The question is which strain along [001] under uniaxial stress brings the minimum direct gap of Nb2O5 (C2/m) to 5.19 eV, within 0.01 eV. Each run uses GLLB-SC in GPAW. All crystal structures had first been relaxed with HSE06. Only the settings -1.2, 0, +1.2 and +2.4 % are available for runs.

The first run, at 0 %, gives 5.27 eV. Too high so far. With a single run the direction is unknown, so +1.2 % is tried next: 5.34 eV. A straight line through the last two runs reaches the target at about -1.4 %. The nearest available setting, -1.2 %, gives 5.19 eV. The result lies within tolerance, and the search is complete after three runs.